**Search over the biaxial strain in the (0001) plane for a desired density of SiC (P6_3mc)**

The target is a density of 3.308 g/cm³ for SiC (P6_3mc), to within 0.010 g/cm³. Runs with PBEsol in VASP 6.6.1 at different values of the biaxial strain in the (0001) plane are used to locate it. We were able to run the calculations at -4.5, -3, -1.5 and 0 %, and at no other settings.

At 0 %, the starting point, the result is 3.216 g/cm³.

With the value too low, the choice of the next setting follows from the fact that stretching a crystal usually lowers its density. Accordingly, -3 % is tried next, and it yields 3.395 g/cm³.

Based on a linear estimate through the last two runs, the target should lie at about -1.5 %. At -1.5 %, the nearest available setting, the result is 3.304 g/cm³.

The search is therefore complete after three runs.